The target was a minimum direct gap of 2.501 eV, within 0.100 eV. The candidates were 12 crystals of space group P3m1. I calculated one at a time, with HSE06 in the unnamed plane-wave code. The structures were relaxed first, with PBEsol. These calculations used them as they were. These are the known mean atomic masses of the candidates:

```
candidate      mean atomic mass (u)
Ca4AlGa3Si4H4                 32.05
B3Sb2P                        51.15
Zn4Hg2Te3Se3                 106.87
Cd4Hg2Te3Se3                 122.54
LiCuIBr                       69.32
MgZn3S4                       43.59
SiGe3                         61.49
LiCuBrCl                      46.46
MgZn3Se4                      67.04
MgZn3O4                       35.56
AlIn5Sb6                     110.97
ZnHgSeS                       94.25
```

The choice follows a trend seen for crystals of space group P3m1: where the mean atomic mass is higher, the minimum direct gap is mostly smaller.

The first run was for LiCuBrCl. It gave a minimum direct gap of 3.200 eV.

The value was too high, so the next candidate needed a higher mean atomic mass. SiGe3 has 61.49 u. Its result was 0.712 eV.

A linear estimate from the last two results points to a mean atomic mass near 50.68 u. The closest remaining candidate is B3Sb2P (51.15 u). The result was 1.707 eV.

The search came up empty after three runs. For a target of 2.501 eV, the results and the search rule say the mean atomic mass should lie between 46.46 u and 51.15 u. No untried candidate does. LiCuBrCl was the closest, at 3.200 eV.